Search for a given change in volume per atom among bismuth-doped crystals

Among 9 bismuth-doped crystals, one with a change in volume per atom of 1.560 %, within 0.100 %, was sought. Candidates were calculated one after another with HSE06, using the unnamed code. Earlier calculations had given the distance to the site's neighbours for each candidate, listed in the table below.

| candidate | crystal structure | defect | mean distance to neighbours (Å) |
|---|---|---|---|
| Ni3Si | Cu3Au type | Bi-doped, cell of 32 atoms | 2.58 |
| Mg2Si | antifluorite | Bi-doped, cell of 48 atoms | 2.95 |
| In | I4/mmm | Bi-doped, cell of 32 atoms | 3.40 |
| TaSi4C5 | P3m1 | Bi-doped, cell of 40 atoms | 2.40 |
| W | bcc | Bi-doped, cell of 32 atoms | 2.83 |
| AlNi | CsCl type | Bi-doped, cell of 32 atoms | 2.74 |
| WSi2 | I4/mmm | Bi-doped, cell of 48 atoms | 2.73 |
| Pt | fcc | Bi-doped, cell of 27 atoms | 2.82 |
| Au5Sn | R32 | Bi-doped, cell of 24 atoms | 3.03 |

The search was guided by a trend seen earlier for bismuth-doped crystals: where the distance to the site's neighbours was larger, the change in volume per atom was mostly smaller.

Bi-doped Pt was calculated first. Its change in volume per atom was 1.985 %. The value lay above the target, so Bi-doped Mg2Si, with a larger distance to the site's neighbours (2.95 Å), followed. It gave 1.536 %. This was the crystal sought, and the search ended after two runs.